**Searching crystals that contain tantalum for a target minimum direct gap**

For 10 crystals that contain tantalum, the question is which one has a minimum direct gap of 2.74 eV, give or take 0.07 eV. The minimum direct gap of each candidate is calculated in turn with PBEsol in PySCF 2.15.1. The geometries come from an earlier relaxation with PBE.

Below, each candidate is shown with its mean atomic mass, which is available in advance.

```
candidate         structure  mean atomic mass (u)
RbTaO3                 P4mm                 62.88
LiTaO3                  R-3                 47.18
TaCu3Se4              P-43m                 85.93
RbTaO3                 Amm2                 62.88
RbTaO3                  R3m                 62.88
TaCu3Te4              P-43m                110.25
ScTaPb2O6              Pmm2                 73.63
Ta2O5                  Cmmm                 63.13
RbTaO3     cubic perovskite                 62.88
LiTaO3                  R3c                 47.18
```

Within crystals that contain tantalum, earlier results point to a smaller minimum direct gap for those with a higher mean atomic mass, in most cases. This serves as a guide in the search. First in line is RbTaO3 (Amm2), with a minimum direct gap of 3.05 eV. The result exceeds the target. Moving to a higher mean atomic mass, the next candidate is ScTaPb2O6 (73.63 u), which gives 2.62 eV. The last two results, joined by a straight line, point to a mean atomic mass near 70.63 u. Next is Ta2O5, whose mean atomic mass of 63.13 u is the closest remaining. The result is 2.77 eV. Here the search is complete. This is the crystal that matches 2.74 eV.